At which biaxial strain in the (0001) plane does CrB2 (P6/mmm) have a maximum atomic spin moment of 0.742 μB, within 0.020 μB? To be answered by PBEsol calculations in VASP 6.6.1. Runs are available only at -1.5, 0, +1.5 and +3 %.

Initial setting 0 %, result 0.645 μB.

Below target, direction unknown from one point. Second run at +1.5 % gives 0.333 μB.

Reverse direction, to -1.5 %: 0.747 μB.

That meets the tolerance. No further runs needed.